At which pressure does the band gap of MgCdS2 (P3m1) come to 2.13 eV within 0.02 eV? This was determined from a series of WC calculations performed with SIESTA. Runs are available at 0, 2, 4 and 8 GPa and at no other settings.

Starting at 0 GPa, we obtain 2.03 eV.

An undershoot at the very first run, which used the outermost setting, leaves a single direction open. Moving one step in that direction, to 2 GPa, gives 2.12 eV. This lies within the tolerance, and the search ends here.